Calculations with PBEsol in VASP are made for one candidate at a time, to find which of 14 crystals that contain chromium has a formation energy of -2.50 eV/atom within 0.09 eV/atom.

The mean atomic mass of each candidate is already known and is listed below.

```
candidate   structure  mean atomic mass (u)
TiCrO4           Cmmm                    27
CrWN2        P6_3/mmc                    66
CrWMo2O12          P1                    39
TiNbCr2C2        P4mm                    45
ZnCr4FeS8       F-43m                    42
Zn2CrFe        P4/mmm                    60
CrNiO4           Pnma                    29
ZnCr4CoO8       F-43m                    33
TaNbCr4        P6_3mc                    80
TiCrSb2         P-3m1                    86
CrGaF5           Immm                    31
CuCrO2           C2/m                    37
CrAgMoBiO8        I-4                    49
ScCrGa2        P4/mmm                    59
```

Earlier results for crystals that contain chromium show that a higher mean atomic mass mostly goes with a higher formation energy. This is used to guide the choice. The first candidate is CrNiO4, for which a formation energy of -1.41 eV/atom is obtained. The value lies above the target. The next candidate, TiCrO4, has a lower mean atomic mass (27 u) and yields -2.53 eV/atom. With this result, the search is concluded. This crystal meets the target.